Let's search 11 crystals that contain indium for one whose effective hole mass comes to 3.4 mₑ, within 0.1 mₑ, calculating one candidate at a time with mBJ in VASP. One thing to keep in mind is that the structures were relaxed beforehand with a different method, PBE.

From earlier calculations we already know the band gap of each candidate:

\begin{tabular}{lrr}
\hline
candidate & structure & band gap (eV) \\
\hline
Al2GaInN4 & Pm & 2.53 \\
YSc4Al4InN10 & P-1 & 1.91 \\
Y2Sc2AlInN6 & C2 & 2.03 \\
Al3InO6 & Cm & 4.91 \\
In2CdTe2Se2 & C2 & 1.50 \\
ZnIn6SiN8 & P3m1 & 0.69 \\
GaInBN3 & P3m1 & 1.56 \\
GaInN2 & R3m & 1.04 \\
Al4GaIn3As2P6 & Cm & 1.84 \\
ScInN2 & R-3m & 2.76 \\
In4SbAsP2 & P-42m & 0.44 \\
\hline
\end{tabular}

Going by earlier results for crystals that contain indium, those whose band gap is larger mostly have an effective hole mass that is larger. That steers the next pick.

First up is In2CdTe2Se2, at 0.3 mₑ.

This undershoots. The search turns to ScInN2, whose band gap is larger at 2.76 eV. The result is 0.5 mₑ.

Below the target. Next is Al3InO6, whose band gap is larger at 4.91 eV, giving 3.4 mₑ.

This is the crystal that meets 3.4 mₑ, and we stop.